### Which pressure gives Li16Sb2N8O (R-3) the wanted band gap

To find the pressure that gives Li16Sb2N8O (R-3) a band gap of 2.69 eV within 0.02 eV, I ran PBE calculations in VASP. We can only run the calculations at 0, 3, 6 and 9 GPa.

Starting at 3 GPa gives 2.55 eV.

The value is too low. With only one run the direction is unknown, so I tried 9 GPa, which gives 2.79 eV.

A straight line through the last two runs reaches the target at about 6.5 GPa. The nearest available setting is 6 GPa, which gives 2.68 eV.

The result is within the tolerance. The search is finished after three runs.

For reference, the full list of runs, oldest first:

<table>
<tr><th>pressure (GPa)</th><th>band gap (eV)</th></tr>
<tr><td>3</td><td>2.55</td></tr>
<tr><td>9</td><td>2.79</td></tr>
<tr><td>6</td><td>2.68</td></tr>
</table>